Among 11 crystals that contain copper, which one has an effective hole mass of 3.054 mₑ, within 0.100 mₑ? PBE calculations in CP2K are run for one candidate at a time. Known minimum direct gap, taken from earlier calculations, per candidate:

```
candidate    structure  minimum direct gap (eV)
TaNbCu2O6           R3                     0.65
CuBr       zinc blende                     0.37
CsCu2I3           Cmcm                     1.81
GaCuSiO4            Cc                     1.06
InCu2BiO4         P2/m                     1.62
ScCuSi2O6         C2/c                     2.89
GaCuPCl     I2_12_12_1                     0.89
HfCu2HgS4        I-42m                     0.78
NbCuO3             R3c                     0.92
Cu2Ag2SO          Cmm2                     0.60
CaCu2O2       I4_1/amd                     1.50
```

In earlier data on crystals that contain copper, candidates whose minimum direct gap is larger mostly also have an effective hole mass that is larger. The next pick relies on this.

Starting with Cu2Ag2SO gives an effective hole mass of 0.395 mₑ. Too low. Next is a crystal with a larger minimum direct gap, ScCuSi2O6 at 2.89 eV. Result: 3.040 mₑ. This is the crystal searched for. The search ends.